The question here is at which share of P replaced by As the density of MgP4 (P2_1/c) reaches 3.3 g/cm³, within 0.2 g/cm³. We answer it with calculations using r2SCAN in VASP. Results can be looked up for the settings 0, 12.5, 50, 75 and 100 %, but not for any intermediate setting.

The first run, at 75 %, gives 4.1 g/cm³. The result is above the target. A single run does not tell us the direction, so a second one follows at 100 %, giving 4.6 g/cm³. A straight line through the two latest points meets the target at roughly 35 %, so the next run is at the nearest available setting, 50 %. It yields 3.6 g/cm³. That moved in the right direction but fell short, so we go on to 12.5 % and get 2.8 g/cm³. Neither 12.5 % nor 50 %, which are adjacent settings, gives a result within the tolerance, although 3.3 g/cm³ falls between their results. Of the two, 50 % is closer, with 3.6 g/cm³. A linear estimate places the crossing at about 36 %.